Candidates among crystals of two elements for a chosen density

The aim is to find which of 11 crystals of two elements has a density of 4.17 g/cm³, to within 0.10 g/cm³. The density is calculated for one candidate at a time with LDA in CP2K 2026.2. For each candidate, the mean atomic mass is known in advance:

```json
[
  {"candidate": "GaIn", "structure": "Aem2", "mean atomic mass (u)": 92.3},
  {"candidate": "Sb2Te3", "structure": "C2/c", "mean atomic mass (u)": 125.3},
  {"candidate": "Si9Sn", "structure": "I-4", "mean atomic mass (u)": 37.1},
  {"candidate": "GePb2", "structure": "fluorite", "mean atomic mass (u)": 162.3},
  {"candidate": "Si4Sn", "structure": "I-4m2", "mean atomic mass (u)": 46.2},
  {"candidate": "In2Te3", "structure": "Cmc2_1", "mean atomic mass (u)": 122.5},
  {"candidate": "MnSe", "structure": "R-3m", "mean atomic mass (u)": 67.0},
  {"candidate": "GaN", "structure": "P-6m2", "mean atomic mass (u)": 41.9},
  {"candidate": "GaP", "structure": "R-3m", "mean atomic mass (u)": 50.3},
  {"candidate": "Al2In", "structure": "CdI2 type", "mean atomic mass (u)": 56.3},
  {"candidate": "YP2", "structure": "P6/mmm", "mean atomic mass (u)": 50.3}
]
```

Earlier results for crystals of two elements show that those with a higher mean atomic mass mostly have a higher density, which guides the choice of candidate.

Al2In is tried first and gives 4.90 g/cm³. The value is above the target. The next candidate has a lower mean atomic mass: Si9Sn, at 37.1 u, which gives 2.99 g/cm³. The value is below the target. The next candidate has a higher mean atomic mass: GaP, at 50.3 u, which gives 4.23 g/cm³. This is the crystal being sought, so the search ends here.